FePdAs2Se2 (P2_1): density against pressure

FePdAs2Se2 (P2_1): which pressure gives a density of 8.310 g/cm³, to within 0.030 g/cm³? Calculations with PBEsol in GPAW 26.7.0 should answer this. We are restricted to 0, 2.5, 5, 7.5 and 10 GPa. Any other setting cannot be run.

At 7.5 GPa the result is 8.174 g/cm³.
10 GPa next, because the value is too low and pressure raises the density. Result: 8.291 g/cm³.
That meets the target of 8.310 g/cm³ within tolerance. No further runs needed.